This search sought the biaxial strain in the (001) plane giving HfVO4 (Cmmm) an in-plane stress of −6.0 GPa, within 1.0 GPa. All runs used PBEsol with VASP. Runs were possible only at -3, -1.5, +1.5 and +3 %.

The search started at −3 %, which gave −11.3 GPa. The last value came out too low. As more stretching needs more tensile stress, the appropriate side was clear, and −1.5 % produced −5.4 GPa. The tolerance was met at this point, and the search for −6.0 GPa was complete. Interpolating between runs, exactly −6.0 GPa would have been reached at about −1.65 %.